The minimum direct gap of GaAlSb2 (I-42d) is to be brought to 1.99 eV, within 0.02 eV, by adjusting the thickness of a film with (110) faces. All runs use HSE06 in the unnamed code. The runs were restricted to 4.3, 8.7, 13 and 17.4 Å, and no other settings can be evaluated.

A first calculation is made at 17.4 Å, with the result 1.50 eV. An extreme setting was used for the first run, and the resulting value fell short of the target. The remaining settings all lie on one side of it. Of these, 8.7 Å came next and gave 1.73 eV. The direction was correct, though the step was too small. At 4.3 Å, further on, the value is 1.98 eV. With 1.98 eV at 4.3 Å, the requirement is satisfied. In all, three runs were made.